Crystals of space group Pm that contain phosphorus screened by bulk modulus

Which of 9 crystals of space group Pm that contain phosphorus has a bulk modulus of 76.4 GPa, within 1.0 GPa? We calculate the bulk modulus with MACE-MPA-0+D3(BJ) in MACE, one candidate at a time.

From earlier calculations we already know the formation energy of every candidate, as the following table shows.

| candidate | formation energy (eV/atom) |
|---|---|
| Al4GaIn5P10 | -0.3291 |
| Al4Ga2As3P3 | -0.4481 |
| GaIn7As2P6 | -0.1976 |
| AlGa2InSbP3 | -0.2554 |
| GaIn5As3P3 | -0.2011 |
| GaIn5As5P | -0.1973 |
| Al2Ga2Sb3P | -0.1556 |
| Al2GaIn5Sb2P6 | -0.1773 |
| Al2Ga2InP5 | -0.4112 |

The choice is guided by earlier results for crystals of space group Pm that contain phosphorus, in which a higher formation energy mostly goes with a lower bulk modulus.

Starting with Al4Ga2As3P3, we obtain 89.8 GPa. Since the result is above the target, the next candidate should have a higher formation energy. We choose Al2Ga2Sb3P (-0.1556 eV/atom), which gives 62.6 GPa. From a straight line through the two most recent results, the target corresponds to a formation energy of about -0.3040 eV/atom. The closest remaining crystal is Al4GaIn5P10 (-0.3291 eV/atom), with a result of 83.3 GPa. We next take AlGa2InSbP3, whose formation energy of -0.2554 eV/atom is closest to the linear estimate of -0.2713 eV/atom from the last two results. It gives 71.9 GPa. The outcome of this search is negative. Based on the results in hand and on the rule that steered the choice of candidates, we expected the right crystal to have a formation energy somewhere between -0.3291 eV/atom and -0.2554 eV/atom. The remaining candidates all lie outside that range, so no further run was set up. Of the crystals computed, AlGa2InSbP3 gave the nearest value, 71.9 GPa.